### Finding a wanted minimum direct gap among crystals that contain oxygen

Among 13 crystals that contain oxygen, I searched for one with a minimum direct gap of 2.624 eV, within 0.080 eV. The calculations used LDA (VWN) in FLEUR, one candidate per run. Before these calculations, the structures were relaxed with HSE06. This table lists the known mean atomic mass of every candidate.

```
candidate	mean atomic mass (u)
Ba2HfTiO6 (P4/mmm)	59.70
Sr2VAlO6 (Fm-3m)	34.92
Rb2K2Br2O (I4/mmm)	60.71
Ca2HfTiO6 (P4/mmm)	40.25
SrCu2O2 (I4_1/amd)	49.34
BeO (P4_2/mnm)	12.51
ScAuO2 (P6_3/mmc)	68.48
V2Zn2O7 (C2/m)	31.33
Cs2Rb2Br2O (I4/mmm)	87.51
Sr2HfTiO6 (P4/mmm)	49.76
KNbO3 (P4mm)	36.00
Cd2SnO4 (Pbam)	58.22
SrSnO3 (cubic perovskite)	50.87
```

Earlier results tell us something about crystals that contain oxygen. When the mean atomic mass is higher, the minimum direct gap is mostly smaller. I relied on that.

The search began with Sr2VAlO6. That gives 1.372 eV. That is too low. So the next candidate has a lower mean atomic mass: BeO, at 12.51 u. It gives 7.241 eV. The linear estimate from the last two results points to a mean atomic mass near 30.14 u. The closest remaining candidate is V2Zn2O7, with 31.33 u. Its result is 2.593 eV. This is the one. The search among the crystals stops here.